## The share of Hg replaced by Bi at which Hg4TeS3 (P-4m2) reaches a given lattice parameter a

This part of the data set asks at which share of Hg replaced by Bi the lattice parameter a of Hg4TeS3 (P-4m2) reaches 4.275 Å, within 0.010 Å. The answer comes from calculations with PET-OMAD-S in UPET 0.3.1. The settings covered by the runs are 0, 6.25, 12.5 and 25 %. No other settings can be checked with this data.

The search starts at 25 %, where the result is 4.545 Å. The search started at one end of the available settings. That first value is too high, so the remaining candidates all lie on one side, and 6.25 % comes next. Its result is 4.329 Å. A straight line through the last two runs reaches the target at about 1.6 %. The nearest available setting is 0 %, which gives 4.276 Å. The result is within the tolerance, so the search stops here.